The task is to find, among 12 crystals that contain cadmium, one with a band gap of 2.102 eV ± 0.100 eV. The candidates are calculated one after another with SCAN in VASP 6.6.1. Earlier calculations give the following values of mean nearest-neighbour distance for the candidates.

| candidate | mean nearest-neighbour distance (Å) |
|---|---|
| KCdCClO3 (P-6m2) | 1.8799 |
| BaCd (CsCl type) | 3.6452 |
| Cd4Se3S (P3m1) | 2.6069 |
| KCdHCO3 (P-6m2) | 1.6548 |
| Cd2Si (antifluorite) | 2.7662 |
| KCdCO3F (P-6m2) | 1.7575 |
| CdSe (P3_121) | 2.6544 |
| Al2CdS4 (spinel) | 2.4370 |
| CsCdBr3 (cubic perovskite) | 2.9937 |
| MgCdAuSn (F-43m) | 2.9834 |
| Cd2SeS (P-4m2) | 2.5759 |
| Cd4TeS3 (P-43m) | 2.5935 |

For crystals that contain cadmium, earlier results suggest that a larger mean nearest-neighbour distance usually comes with a smaller band gap, so the choice follows that trend.

The calculation for KCdCO3F, the first candidate, gives a band gap of 2.546 eV.

A candidate with a larger mean nearest-neighbour distance should bring the value down. The next one is KCdCClO3, whose mean nearest-neighbour distance is 1.8799 Å, and it gives 2.091 eV.

Since this value is within the tolerance of the target, the crystal is the one sought, found after two runs.